To identify which of 10 crystals of space group P-3m1 has a maximum zone-centre phonon frequency without LO shift of 313.31 cm⁻¹ within 20.00 cm⁻¹, we compute the maximum zone-centre phonon frequency without LO shift of individual candidates sequentially with r2SCAN in the unnamed plane-wave code. For each candidate, the mean nearest-neighbour distance has been determined in earlier calculations. These values are collected below.

| candidate | mean nearest-neighbour distance (Å) |
|---|---|
| BaSr2Ti3O9 | 2.1256 |
| HfTaC2 | 2.2984 |
| BaSr2Hf3O9 | 2.2305 |
| ZrHf2C2N | 2.2874 |
| Li2MnN2 | 1.9444 |
| Ba3CaNb2O9 | 2.1788 |
| Ge3TeS2 | 2.7659 |
| BaSr2Zr3O9 | 2.2439 |
| LuScAl2O6 | 1.9185 |
| AgSn | 2.9516 |

For crystals of space group P-3m1, prior data suggest that the mean nearest-neighbour distance and the maximum zone-centre phonon frequency without LO shift move in opposite directions: a larger mean nearest-neighbour distance mostly coincides with a lower maximum zone-centre phonon frequency without LO shift. This relation is used to guide the search. We begin with BaSr2Hf3O9, for which the maximum zone-centre phonon frequency without LO shift comes out as 832.74 cm⁻¹. The value lies above the target. The next candidate, AgSn, has a larger mean nearest-neighbour distance of 2.9516 Å and gives 143.34 cm⁻¹. The linear estimate based on the preceding two results gives a mean nearest-neighbour distance of roughly 2.7738 Å. We therefore calculate Ge3TeS2 (2.7659 Å), the closest remaining candidate, and obtain 243.15 cm⁻¹. The value lies below the target. The next candidate, HfTaC2, has a smaller mean nearest-neighbour distance of 2.2984 Å and gives 654.55 cm⁻¹. Based on the results obtained so far and the rule guiding the search, the desired crystal would be expected to have a mean nearest-neighbour distance between 2.2984 Å and 2.7659 Å. None of the remaining candidates falls within this interval, so the search concludes without a match after four runs. The closest result was that of Ge3TeS2, at 243.15 cm⁻¹.